The question is which of 12 crystals that contain tin has a band gap of 1.793 eV, within 0.070 eV. I calculated the band gap with r2SCAN in the unnamed code, one candidate at a time.

From earlier calculations we already know the mean nearest-neighbour distance of every candidate:

```
candidate	mean nearest-neighbour distance (Å)
MgCd3SiSnO8 (R3m)	1.9169
Mg2SnSe3 (P-3m1)	2.8016
SnSO (P2_13)	2.2904
InPd4Sn2Sb (I4/mmm)	2.7308
SnSb7 (R-3)	2.9606
SnP (rock salt)	2.7764
InSn (I-4m2)	3.0229
CoSnO3 (R-3)	2.0390
GeSnO4 (Cmmm)	1.9209
TiSnPb2O6 (P4mm)	2.0509
AlCuSn (Ima2)	2.6450
GeSn3O8 (I-42m)	1.9257
```

For crystals that contain tin, earlier results suggest that those with a larger mean nearest-neighbour distance mostly have a smaller band gap. That helps narrow down which candidate to try.

SnP comes first, at 0.000 eV. That's below the target. Next is GeSnO4, whose mean nearest-neighbour distance is smaller at 1.9209 Å, and it gives 1.833 eV. This crystal fits 1.793 eV, which means the search is over after two runs.